In this example we search 10 crystals that contain carbon for an effective hole mass of 2.4 mₑ, allowing 0.1 mₑ, and we calculate the effective hole mass of one candidate at a time with PBE in GPAW. Earlier calculations provide the band gap for each of the candidates, and we collect these values in the table that follows.

```
candidate         band gap (eV)
VGaC2 (P6_3mc)             0.46
Sc3C2I (P-3m1)             0.30
Si2SnCO8 (P3)              2.64
HfSi5C6 (R3)               1.35
AlInCO (P6_3mc)            0.30
Al4C3 (R-3m)               1.32
MgCO3 (R-3c)               5.02
Si7GeC8 (Pm)               2.10
NbAlC2 (P6_3mc)            0.57
Si2GeC3 (P6_3mc)           1.92
```

Within crystals that contain carbon, earlier results show that a larger effective hole mass is mostly found together with a larger band gap, and we let this guide the choice.

Our first choice is Al4C3, for which we obtain 0.7 mₑ.

As the last result is too low, we pick MgCO3, whose band gap of 5.02 eV is larger, and find 3.3 mₑ.

As the last result is too high, we pick Si7GeC8, whose band gap of 2.10 eV is smaller, and find 0.7 mₑ.

Since the value is too low, the search turns to a larger band gap, choosing Si2SnCO8 (2.64 eV). It gives 2.4 mₑ.

The result lies close enough to the target of 2.4 mₑ, and this crystal is therefore the one sought.